Biaxial strain in the (110) plane and the in-plane stress of Co9S8 (Fm-3m)

The question addressed here is at which biaxial strain in the (110) plane the in-plane stress of Co9S8 (Fm-3m) comes to -3.66 GPa, allowing a deviation of 0.30 GPa. Calculations with MACE-MPA-0, run in MACE, are used to answer it. Runs can be carried out at -1.5, -0.75, +0.75 and +1.5 % and at no other settings.

The search begins at -0.75 %, where the result is -1.78 GPa.

The result up to here was too high. Given that more stretching needs more tensile stress, the appropriate next setting was -1.5 %, and it gave -3.60 GPa.

The result falls within the tolerance around the target -3.66 GPa, which ended the search after two runs.